Selecting among films that contain nitrogen by electron affinity

The search asks which of 9 films that contain nitrogen has an electron affinity of 4.3 eV, within 0.1 eV. The electron affinity is calculated with PBE in PySCF, one candidate at a time. Structural relaxation was done in a separate, earlier step with PBEsol, and the values here were computed on the resulting structures.

Earlier calculations supply the band gap of the candidates, and the table below gathers these values.

\begin{tabular}{lrrr}
\hline
candidate & crystal structure & film & band gap (eV) \\
\hline
ScIn2N3(110) & – & 11 Å, Sc at the surface & 0.64 \\
AlIn2N3(110) & – & 11 Å, Al at the surface & 0.35 \\
AlGaPN(11-20) & P3m1 & 5.3 Å & 1.08 \\
AlN(110) & zinc blende & 9.3 Å & 2.71 \\
In2PN(100) & Pmn2\_1 & 7.6 Å & 0.88 \\
InN(110) & – & 11 Å, In at the surface & 0.45 \\
InAlN2(010) & Pmc2\_1 & 11.5 Å & 1.07 \\
GaIn2N3(110) & – & 11 Å, Ga at the surface & 0.41 \\
Si3N4(0001) & P6\_3/m & 7.3 Å & 1.95 \\
\hline
\end{tabular}

The choice of candidates followed a trend seen in earlier results for films that contain nitrogen, where a larger band gap mostly comes with a smaller electron affinity.

Calculating AlN(110) first yields an electron affinity of 2.9 eV. Since the value lies below the target, the search moves to a smaller band gap and takes AlGaPN(11-20) (1.08 eV), which yields 4.3 eV. With this the search ended, since this crystal meets the target of 4.3 eV, after two runs in total.